The biaxial strain in the (100) plane is sought at which TiMoSi2Ge2 (C2) has a mean nearest-neighbour distance of 2.561 Å within 0.002 Å. Each run is a PBEsol calculation in GPAW. The choice of setting is restricted to -1.2, 0, +1.2 and +2.4 %.

First run: 0 %, with 2.548 Å. The current value is too low. It is known that stretching a crystal usually moves its atoms apart, so the search moves to +2.4 % and obtains 2.571 Å. A linear estimate from the last two runs puts the target near +1.4 %. The closest setting available is +1.2 %, which gives 2.561 Å. The result is within the tolerance, so the search stops here, after three runs.

The following table collects each run described, in chronological order.

| strain (%) | mean nearest-neighbour distance (Å) |
|---|---|
| 0 | 2.548 |
| 2.4 | 2.571 |
| 1.2 | 2.561 |